Below, 12 films with (110) faces that contain lithium are examined one at a time until one has a surface energy within 0.02 J/m² of 0.50 J/m². Each surface energy is calculated with PET-MAD-S 1.6 in UPET 0.3.1. Earlier calculations give the mean nearest-neighbour distance for every candidate, as shown in the following table.

```
candidate,crystal structure,film,mean nearest-neighbour distance (Å)
Li2GaAu(110),F-43m,8.7 Å,2.5883
Li2AgPb(110),F-43m,9.4 Å,2.7834
LiGaAu(110),half-Heusler,14.9 Å,2.5714
Li7Sn2(110),Cmmm,11.9 Å,2.6839
LiGe2N3(110),Cmc2_1,4.8 Å,1.8171
Li(110),bcc,12.1 Å,2.9660
LiBi(110),P4/mmm,7.1 Å,3.1691
LiCdAg2(110),P4/mmm,6.8 Å,2.7143
LiMgPdSn(110),F-43m,6.8 Å,2.7102
LiAg(110),CsCl type,6.7 Å,2.6620
Li2MgTl(110),Heusler,7.1 Å,2.8276
Li2GaPt(110),F-43m,4.2 Å,2.5233
```

In earlier results for films with (110) faces that contain lithium, the surface energy was mostly lower when the mean nearest-neighbour distance was larger. The next candidate is chosen with this in mind.

We start with LiMgPdSn(110). Its surface energy is 0.95 J/m².

The value is too high, which points to a larger mean nearest-neighbour distance. The next choice, LiBi(110) at 3.1691 Å, yields 0.45 J/m².

A straight line through the two latest results meets the target at a mean nearest-neighbour distance of about 3.1232 Å, so the next candidate is Li(110), at 2.9660 Å. It yields 0.49 J/m².

This crystal is the one the search was for. It took three runs to find it.